## Effect of strain along [1-100] under uniaxial stress on the volume per atom of Ba3Nb2O8 (R-3m)

Target: a volume per atom of 18.521 Å³ for Ba3Nb2O8 (R-3m), within 0.020 Å³. Setting varied: strain along [1-100] under uniaxial stress. Method: MACE-MPA-0 in MACE 0.3.16. Values are available at 0, +1.5, +3 and +4.5 %. Other settings have no entries.

At +3 %, the first run gives 18.682 Å³. So far the result is too high. We know that stretching a crystal usually gives it more volume. This points to 0 %, which gives 18.366 Å³. Drawing a straight line through the last two results puts the target near +1.5 %. The closest setting we can use is +1.5 %. The result is 18.523 Å³. That is within the tolerance. In total the search took three runs.